Using LDA in CP2K, we calculated the band gap of one candidate at a time, looking among 10 crystals that contain indium for a value of 0.84 eV within 0.07 eV. Before these calculations, the crystal structures had been relaxed with PBE. We already had the mean atomic mass for all candidates, as shown in the table.

```
candidate    structure  mean atomic mass (u)
Al2InN3             Pm                 35.13
Al2GaIn2Sb5       Imm2                 96.21
Al3In4BN8           Cm                 41.44
InBiTeS2          Imm2                103.10
In2Ni3Sb2           Cm                 92.75
AlGa3InSb5         R3m                 95.98
GaInN2            R-3m                 53.14
Sc2GaInN4        I-4m2                 41.31
ScAlGaInO6          R3                 35.25
Sc4AlInN6         Pmmn                 33.81
```

Earlier data on crystals that contain indium showed a higher mean atomic mass mostly paired with a smaller band gap. The next candidate was chosen with this in mind.

A first run was made for AlGa3InSb5, giving 0.00 eV.

The last value fell short of the target, so GaInN2, with its lower mean atomic mass of 53.14 u, was calculated next, giving 0.16 eV.

Since the value was below the target, the search moved to a lower mean atomic mass with Sc4AlInN6, at 33.81 u, which gave 0.83 eV.

The value was close enough to 0.84 eV, and the search stopped with this crystal.